Target lattice parameter b for PtSi (Pnma): a search over share of Pt replaced by Pd

At which share of Pt replaced by Pd does the lattice parameter b of PtSi (Pnma) reach 3.586 Å, within 0.001 Å? I answer this with PBEsol calculations in VASP. Available settings: 0, 6.25, 12.5 and 25 %. Calculations at other settings are not possible.

At 6.25 %, the result is 3.600 Å. This is too high. A single run does not tell me the direction, so I add a run at 0 % and get 3.608 Å. Fitting a straight line to the last two runs, I expect the target near 17.2 %. The run at 12.5 %, the nearest option, gives 3.597 Å. The linear estimate from the last two runs is about 25.0 %. I run the closest setting, 25 %, and get 3.586 Å. It matches the target of 3.586 Å within the tolerance. Search complete.